The goal is a crystal with an electron affinity of 4.813 eV, within 0.080 eV, from a pool of 13 sheets that contain germanium. Calculations with rev-vdW-DF2, run in VASP, check the candidates one by one. Earlier calculations supply one number per candidate, the band gap:

```
candidate,form,band gap (eV)
Ge2NCl,single layer,1.000
GeSnSe4,single layer,0.189
GeO,2 layers,1.476
Ge2Sb2S5,single layer,0.675
GeSnTe2,single layer,0.683
GeSnSb4Te8,single layer,0.550
Al2Ge2S5,single layer,0.146
TlGeF3,single layer,4.339
MnGeCl6,single layer,0.802
La2GeI2,3 layers,0.372
Sc2Ge2S5,2 layers,0.993
GeAs,single layer,1.367
CrGeTe3,single layer,0.259
```

Earlier results for sheets that contain germanium show that those with a larger band gap mostly have a smaller electron affinity. This guides the choice of the next candidate. We begin with GeSnTe2. Its electron affinity comes out as 3.972 eV. The result lies below the target. We move to a crystal with a smaller band gap, Al2Ge2S5 (0.146 eV), and get 5.485 eV. A straight line through the last two results puts the target at a band gap of about 0.385 eV. Of the crystals left, La2GeI2 comes nearest, at 0.372 eV, and gives 4.633 eV. The result is too low. Aiming higher, we pick a candidate with a smaller band gap, namely GeSnSe4 with 0.189 eV, and obtain 5.746 eV. The result is too high. Aiming lower, we pick a candidate with a larger band gap, namely CrGeTe3 with 0.259 eV, and obtain 4.830 eV. This crystal meets the target, and the search stops here.